Goal: find among 10 crystals of space group F-43m that contain oxygen a crystal whose density is 2.32 g/cm³, within 0.20 g/cm³. Each candidate was calculated separately with MACE-MPA-0 in MACE. We used the known mean atomic mass of the candidates, listed here.

```
candidate	mean atomic mass (u)
BaSrTiPbO6	57.6
MgAl4CdO8	26.6
CaTiSnPbO6	51.0
Zn4TeO7	41.8
BeSO4	17.5
KLaZrHfO6	54.4
CaLiHfNbO6	41.4
KLaHfTiO6	50.0
SrLaTiFeO6	42.6
NaLiTi4O8	25.0
```

For crystals of space group F-43m that contain oxygen, earlier results indicated that the density is mostly higher where the mean atomic mass is higher. The choice was guided by this. A first calculation for BaSrTiPbO6 gave 6.71 g/cm³. Since the result was too high, we chose NaLiTi4O8, with a lower mean atomic mass (25.0 u). Its result was 3.66 g/cm³. Too high. The next candidate, BeSO4, had a lower mean atomic mass of 17.5 u and came out at 1.94 g/cm³. The search was closed after three runs without finding a suitable crystal. To reach 2.32 g/cm³, the mean atomic mass would have had to lie between 17.5 u and 25.0 u, going by the rule and the results obtained. The untried candidates all fell outside this range. The closest value recorded was 1.94 g/cm³, for BeSO4.